For HgTe (zinc blende), we seek the pressure that yields a mean nearest-neighbour distance of 2.808 Å to within 0.004 Å, by means of r2SCAN calculations in GPAW. The settings considered here are limited to 0, 1, 2 and 4 GPa.

The first calculation, at 0 GPa, gives 2.847 Å. The result to date is too high. It is established that pressure usually brings the atoms closer together, so the search continues with 1 GPa, for which a value of 2.824 Å is obtained.

A straight line through the last two runs reaches the target at approximately 1.7 GPa. The nearest available setting, 2 GPa, gives 2.805 Å. As this matches 2.808 Å within the tolerance, the procedure is complete after three runs.